Search over strain along [001] under uniaxial stress for a target transverse strain in TiN (rock salt)

For TiN (rock salt), we searched for the strain along [001] under uniaxial stress at which the transverse strain equals -0.194 % to within 0.040 %, using MEAM as implemented in LAMMPS 22 Jul 2025. Only the settings -3, -1.5, +1.5 and +3 % are accessible in these calculations.

At -1.5 %, the first calculation yields 0.203 %.

At this point the value is too high. It is known that a crystal that is stretched in one direction usually shrinks across it. Following this, we chose +1.5 %, which gives -0.191 %.

The result falls within the tolerance, which completes the search after two runs.